The aim is to find the strain along [0001] under uniaxial stress at which Sc3InO6 (R3) has a density of 4.760 g/cm³, to within 0.004 g/cm³. Calculations use PBE in VASP. The choice of setting is limited to -3.6, -2.4, -1.2 and 0 %.

A first calculation at 0 % yields 4.670 g/cm³.
The value so far is too low. Since stretching a crystal usually lowers its density, the next setting is -1.2 %. It gives 4.698 g/cm³.
A straight line through the last two runs reaches the target at about -3.9 %. The nearest available setting is -3.6 %. It gives 4.757 g/cm³.
That is close enough to 4.760 g/cm³. No further runs are needed.